# Search among crystals of four elements for a crystal with a given maximum zone-centre phonon frequency without LO shift

Calculations with PET-MAD-S 1.6 in UPET 0.3.1 were run on one candidate at a time to find which of 13 crystals of four elements had a maximum zone-centre phonon frequency without LO shift of 558 cm⁻¹, within 20 cm⁻¹.

For each candidate, volume per atom was available from earlier calculations and is shown here.

```
candidate   structure  volume per atom (Å³)
Ta2NbCN2        P-6m2                11.068
BeAg2PbS4       I-42m                21.971
Ta2NbAsO10       Amm2                15.903
Hf3TiVN5         Imm2                10.722
Hf2GeSnC2        P3m1                18.466
Zr2TaSiC4        P3m1                14.293
Ge3TeSeS           Cm                24.556
AlGaHgSe4         I-4                26.190
ScSbTe2S           Cm                30.171
SnPb2TeS2        P3m1                28.663
Na3ScI4F2      I4/mmm                43.459
SnPb2SeS2        Imm2                27.032
AlGa4As4N         R3m                20.158
```

Candidates were picked using a trend seen in earlier results for crystals of four elements, where those with a larger volume per atom mostly showed a lower maximum zone-centre phonon frequency without LO shift.

The first calculation, for Ge3TeSeS, gave 245 cm⁻¹. To bring the value up toward the target, Zr2TaSiC4 was taken next for its smaller volume per atom of 14.293 Å³. The result was 792 cm⁻¹. The last two results, joined by a straight line, suggested a volume per atom of about 18.683 Å³. The next run was therefore for Hf2GeSnC2, at 18.466 Å³, and gave 678 cm⁻¹. A straight line through the last two results put the target at a volume per atom of about 22.859 Å³. Of the remaining candidates, BeAg2PbS4 came nearest, with 21.971 Å³, and it gave 569 cm⁻¹. Its result lay close enough to the target of 558 cm⁻¹, so this was the crystal that was looked for.